At which biaxial strain in the (0001) plane does MnSe (NiAs type) reach a volume per atom of 18.992 Å³, within 0.050 Å³? Runs with PBE in GPAW answer this. Only -2, -1, 0, +1 and +2 % are open for calculation.

The first calculation, at 0 %, returns 19.094 Å³. Current result: too high. Because stretching a crystal usually gives it more volume, -2 % is the setting to try next. The run gives 18.580 Å³.

The target lies between the results at -2 % and 0 %. Next run at -1 %: 18.845 Å³. Between -1 % and 0 % there is no further setting, and neither hits 18.992 Å³ within tolerance. Best result: 0 %, at 19.094 Å³. Interpolating linearly between the two gives about -0.4 % for the target.

Below is each run from this entry, listed in the order it was made.

```
strain (%)  volume per atom (Å³)
0                         19.094
-2                        18.580
-1                        18.845
```